Finding the biaxial strain in the (001) plane for a target volume per atom in CuRh2Se4 (spinel)

This search concerns CuRh2Se4 (spinel) and its volume per atom. The target is 20.552 Å³, with a tolerance of 0.030 Å³. The setting to vary is the biaxial strain in the (001) plane, and the runs use MACE-MPA-0 in MACE 0.3.16. The available settings are limited to -1.6, -0.8, 0, +0.8 and +1.6 %.

The first setting tried is 0 %. The calculation gives 20.227 Å³.

The last value was too low. It is known that stretching a crystal usually gives it more volume. We therefore try +1.6 %. With this setting the result is 20.541 Å³. The result falls inside the tolerance. The search is complete.